We want the transverse strain of Ru4Si3Ge (R3) to come to -0.497 %, within 0.060 %, by changing the strain along [0001] under uniaxial stress. Calculations with r2SCAN in VASP show when it does. The choice is limited to -2.4, -1.2, +1.2 and +2.4 %, the only settings at which runs can be made.

We start at -1.2 % and get 0.286 %.

Because a crystal that is stretched in one direction usually shrinks across it, a value that is too high points to +2.4 %. That run gives -0.530 %.

This meets the target within the tolerance, and the search ends.